Suppose a minimum direct gap of 2.064 eV is required, within 0.100 eV. Which of 15 crystals that contain indium provides it? We calculate candidates one at a time, using VASP with HSEsol. All geometries come from an earlier relaxation with PBEsol.

For every candidate, the mean atomic mass is known in advance:

| candidate | mean atomic mass (u) |
|---|---|
| In2S3 (R-3c) | 65.16 |
| InSb (zinc blende) | 118.29 |
| ZnAlInO4 (R3m) | 38.74 |
| ScAlInN3 (P3m1) | 38.13 |
| In5CuSe8 (P-42m) | 90.67 |
| In6TeO12 (R-3) | 53.08 |
| In4SbP3 (I-42m) | 84.25 |
| Sc2GaInS6 (R3) | 46.68 |
| Al3In2As2P3 (R3m) | 55.34 |
| In6MoO12 (R-3) | 51.41 |
| AlInAs2 (P-4m2) | 72.91 |
| GaInP2 (P-4m2) | 61.62 |
| GaInCu2S4 (I-4) | 54.98 |
| YSc2InN4 (I-4m2) | 43.71 |
| Y4Sc3InN8 (P2/m) | 44.84 |

For crystals that contain indium, a higher mean atomic mass mostly goes with a smaller minimum direct gap, as earlier results show. We use this to choose.

A first calculation on In5CuSe8 returns 1.018 eV.

Too low, then. Next is In2S3, whose mean atomic mass of 65.16 u is lower, and it yields 1.655 eV.

Next, a linear estimate gives a mean atomic mass of about 48.78 u, and Sc2GaInS6, with 46.68 u, is the closest candidate left. It gives 2.018 eV.

The search ends with Sc2GaInS6 at 2.018 eV, after three runs.